This section searches for the thickness of a film with (11-20) faces that brings the electron affinity of MgCdSeS (P3m1) to 3.98 eV, within 0.03 eV. All runs use PBEsol in the unnamed code. The calculations are possible at 4.2, 8.3, 12.5 and 16.7 Å and at no other setting.

We start at 12.5 Å and obtain 4.12 eV. Because the result is too high and one run gives no direction, we add a run at 16.7 Å, which yields 4.22 eV.

The last change takes us the wrong way. We therefore switch to 8.3 Å, on the other side, and obtain 3.97 eV. Since the value is within the tolerance, the search ends.